To find a crystal among 10 crystals of space group P3m1 with a density of 4.9 g/cm³ (within 0.2 g/cm³), I calculated candidates one at a time using PBE in SIESTA 5.4.2.

Below is the mean atomic mass of each candidate, which is known in advance.

```
candidate    mean atomic mass (u)
Cd3Hg3Se2S4                 102.1
Si2Sn                        58.3
Zn2SeS                       60.4
LuYO3                        62.4
CdAg2Au                     131.3
Cd2SeS                       84.0
VMoP2                        52.2
Mg2AsI                       62.6
Al3In3PN5                    43.9
Hg2SeS                      128.1
```

For crystals of space group P3m1, earlier results suggest that a higher mean atomic mass usually comes with a higher density, so the choice follows that trend.

Starting with Cd3Hg3Se2S4, the result is 6.2 g/cm³. Since the result is above the target, I picked Cd2SeS, with a lower mean atomic mass of 84.0 u, and got 5.1 g/cm³. It falls within the tolerance, so the crystal has been found.